The search concerned 14 crystals that contain oxygen. A maximum zone-centre phonon frequency without LO shift of 676 cm⁻¹, with a tolerance of 10 cm⁻¹, was to be found, and the candidates were calculated one at a time at the CHGNet 0.3.0 level with the chgnet package. For each candidate, the mean nearest-neighbour distance was determined in earlier calculations. These values are listed in the following table.

<table>
<tr><th>candidate</th><th>mean nearest-neighbour distance (Å)</th></tr>
<tr><td>La2FeBiO6 (R-3)</td><td>2.157</td></tr>
<tr><td>SnO2 (P4_2/nmc)</td><td>2.062</td></tr>
<tr><td>TiTa2NbO8 (Immm)</td><td>2.025</td></tr>
<tr><td>La2NiSnO6 (P2_1/c)</td><td>2.156</td></tr>
<tr><td>Li2MoSnO6 (R3)</td><td>1.992</td></tr>
<tr><td>Ca2NbVO6 (P4/mmm)</td><td>2.109</td></tr>
<tr><td>Sc2TiBiO6 (R3)</td><td>2.074</td></tr>
<tr><td>BaSc2HfO6 (P4/mmm)</td><td>2.145</td></tr>
<tr><td>HfNbV2O8 (P2)</td><td>1.965</td></tr>
<tr><td>Sr3HfMn2O9 (P4/mmm)</td><td>2.111</td></tr>
<tr><td>SrSnO3 (cubic perovskite)</td><td>2.228</td></tr>
<tr><td>RuWO5 (Amm2)</td><td>1.906</td></tr>
<tr><td>SiGeO4 (Pmn2_1)</td><td>1.829</td></tr>
<tr><td>CdO (zinc blende)</td><td>2.233</td></tr>
</table>

The selection is guided by earlier results for crystals that contain oxygen, in which a larger mean nearest-neighbour distance mostly went with a lower maximum zone-centre phonon frequency without LO shift.

The search was started with CdO. Its maximum zone-centre phonon frequency without LO shift was found to be 316 cm⁻¹.

Since the last result was too low, a candidate with a smaller mean nearest-neighbour distance was taken. For RuWO5 (1.906 Å), 737 cm⁻¹ was obtained.

A linear estimate from the last two results placed the target at a mean nearest-neighbour distance of about 1.953 Å. The nearest candidate left was HfNbV2O8 (1.965 Å), which gave 724 cm⁻¹.

Drawing a straight line through the previous two results pointed to a mean nearest-neighbour distance of about 2.183 Å. Among those left, La2FeBiO6 (2.157 Å) was closest. Its result was 485 cm⁻¹.

A linear estimate from the last two results indicated a mean nearest-neighbour distance of about 2.004 Å. The nearest remaining candidate, Li2MoSnO6 (1.992 Å), yielded 684 cm⁻¹.

This crystal meets the tolerance and is recorded as the result of the search, which required five runs.